For H17C20N2ClO4 (P1), I need the pressure that brings the band gap to 2.974 eV, within 0.010 eV. The runs use rVV10 in VASP 6.6.1. Runs are possible at 0, 1.5, 3 and 4.5 GPa only.

First run, at 0 GPa: 3.136 eV. I started at one end of the available settings and the value was too high. Every remaining setting lies on one side. With 3 GPa the value is 2.929 eV. The target lies between the results at 0 GPa and 3 GPa, so I try 1.5 GPa. It gives 3.002 eV. I found no setting within the tolerance. Between the neighbours 1.5 GPa and 3 GPa the result passes 2.974 eV, at about 2.1 GPa if I draw a straight line. The nearer of the two is 1.5 GPa, with 3.002 eV.